The aim is to find, among 12 crystals that contain sodium, a crystal whose volume per atom comes to 12.26 Å³ within 0.20 Å³. The volume per atom of one candidate at a time is calculated with PBE+U in VASP.

The following table lists the candidates together with their mean atomic masses, which were available beforehand.

```
candidate    structure  mean atomic mass (u)
NaCr4Co3O12       Im-3                    30
Na2V4O9           C2/m                    26
NaTl2CoF6          P-1                    60
Na4Li2FeO4    P4_2/nmc                    21
Na3Ni2BiO6        C2/m                    41
NaLuO2            R-3m                    57
NaCrAg2F6       P2_1/c                    40
Na10EuCd12       I-43m                    75
NaHf2CoF11        C2/m                    43
KNa6VO6           R-3m                    23
NaCo3F7           C2/c                    30
Na2VMnF7          Imma                    26
```

Among crystals that contain sodium, earlier results indicate that a higher mean atomic mass mostly goes with a larger volume per atom, so the search was steered by the mean atomic mass of each candidate.

Calculating KNa6VO6 first yields a volume per atom of 13.71 Å³. Since the value lies above the target, the search moves to a lower mean atomic mass and takes Na4Li2FeO4 (21 u), which yields 12.25 Å³. This crystal is therefore the one the search was looking for, found after two runs.